Which biaxial strain in the (001) plane gives Ta2Co11NiMo2 (Amm2) a density of 11.874 g/cm³, to within 0.020 g/cm³? Calculations with PBEsol in VASP 6.6.1 are used to find out. Consider only -2.25, -1.5, -0.75 and 0 %, since runs at any other setting are not possible here.

Start with 0 %. The result is 11.562 g/cm³. The current result is too low. It is known that stretching a crystal usually lowers its density. The search therefore moves to −1.5 %, which gives 11.774 g/cm³. Drawing a straight line through the last two results puts the target near −2.21 %. The closest setting available is −2.25 %. It gives 11.878 g/cm³. This lies within the tolerance, and the search ends.